For B2PN (single layer), we want to find the biaxial strain in its plane at which the minimum direct gap comes to 1.481 eV, within 0.030 eV. We answer this with calculations using PBEsol in Quantum ESPRESSO 7.5. It helps to know from the start that runs are possible only at -3, -1.5, 0, +1.5 and +3 % and at no setting in between.

We begin at -3 %. This first run gives 1.406 eV. A value that is too low at an extreme setting narrows the search a good deal: only the settings on one side are left. Following this, we move on to -1.5 %. The calculation gives 1.574 eV. The search ends without a matching setting. The target of 1.481 eV lies between the results for -3 % and -1.5 %, which are neighbouring settings, but neither result is within the tolerance. The closer of the two is -3 %, with 1.406 eV. A straight line between the two results would reach the target at about -2.3 %.